This section describes a search among 10 crystals of space group C2/m for a minimum direct gap of 3.6 eV, within a tolerance of 0.1 eV. Each candidate was calculated in turn with r2SCAN as implemented in the unnamed plane-wave code. The table below gives the mean nearest-neighbour distance for each candidate, as obtained in earlier calculations.

| candidate | mean nearest-neighbour distance (Å) |
|---|---|
| LiCu7O4 | 1.83 |
| Cd2Bi2O7 | 2.05 |
| HfTiO4 | 1.96 |
| Y4PIO4 | 2.40 |
| Lu2Si2O7 | 1.73 |
| Cd4PbSe5 | 2.83 |
| ZnSiO3 | 1.76 |
| Ce3ZrO8 | 2.27 |
| HfSn3O8 | 2.06 |
| Ca2TaN3 | 2.21 |

For crystals of space group C2/m, earlier results indicate that the minimum direct gap is mostly smaller where the mean nearest-neighbour distance is larger. The choice of candidates follows this trend.

1. For the first candidate, Ca2TaN3, the calculation yields a minimum direct gap of 1.7 eV.
2. This is too low, so the next candidate should have a smaller mean nearest-neighbour distance. We chose ZnSiO3, with a mean nearest-neighbour distance of 1.76 Å, which gives 3.6 eV.

This crystal is the one we were looking for, and the search ends here.